# Among crystals that contain niobium, one crystal with the wanted mean nearest-neighbour distance

The aim is to find, among 12 crystals that contain niobium, one with a mean nearest-neighbour distance of 2.6927 Å within 0.0300 Å. Candidates are calculated one at a time with PBE in SIESTA. Known values of the mean atomic mass for the candidates are as follows.

| candidate | structure | mean atomic mass (u) |
|---|---|---|
| HfTiNbN3 | I4mm | 60.2 |
| NbCo | CsCl type | 75.9 |
| KNbO3 | P4mm | 36.0 |
| TiNbCr2N2 | P4mm | 45.5 |
| YNbO4 | Cmmm | 41.0 |
| NbAg | CsCl type | 100.4 |
| TaNbP2O8 | Immm | 38.6 |
| ZrTi2NbSi4 | Pmmm | 49.0 |
| KLiNb2O6 | R3 | 32.8 |
| Hf2NbC2N | P3m1 | 81.3 |
| Ta3Nb3Ge2 | R32 | 120.9 |
| TiNbO4 | Cmmm | 34.1 |

Among crystals that contain niobium, a higher mean atomic mass has in earlier results mostly gone with a larger mean nearest-neighbour distance. The search makes use of this.

The calculation for TiNbCr2N2, the first candidate, gives a mean nearest-neighbour distance of 2.0507 Å. Since the result is too low, Hf2NbC2N is chosen next for its higher mean atomic mass of 81.3 u. The result is 2.2615 Å. The result falls short of the target, so the search turns to a higher mean atomic mass. With Ta3Nb3Ge2, whose mean atomic mass is 120.9 u, the value is 2.6660 Å. The crystal therefore meets the requirement, and the search stops after three runs.